Finding the right biaxial strain in the (001) plane for a chosen strain normal to the plane in IrRuSiGe (P4mm)

The aim is to find the biaxial strain in the (001) plane that gives IrRuSiGe (P4mm) a strain normal to the plane of 1.02 %, within 0.10 %. This is worked out with a series of calculations using r2SCAN in the unnamed code. The choice is limited to the settings that can actually be calculated, namely -1, -0.5, +0.5 and +1 %.

At +1 %, the first calculation comes out at -1.04 %. With the current value too low, we can use a simple physical fact. A crystal that is stretched in a plane usually gets thinner across it. Following this, the search moves to -0.5 % and obtains 0.46 %. Drawing a straight line through the last two results puts the target near -1.06 %. We take -1 %, the closest setting on offer, and get 0.95 %. This meets the target of 1.02 % within the tolerance, so no further runs are needed. In all, the search took three runs.